Share of C replaced by B and the maximum atomic spin moment of HgRu3C (Pm-3m)

The runs below seek the share of C replaced by B at which HgRu3C (Pm-3m) has a maximum atomic spin moment of 0.37 μB, within 0.02 μB. All of them were carried out with PBE in Quantum ESPRESSO 7.5. Runs can be carried out at 0, 33.3, 66.7 and 100 % and at no other settings.

A first calculation at 0 % returns 0.02 μB. The search began at one end of the settings, where the result turned out too low. Only one direction was left open after that, and the following run, at 33.3 %, gave 0.37 μB. That result lies close enough to the target of 0.37 μB, and no further runs were needed.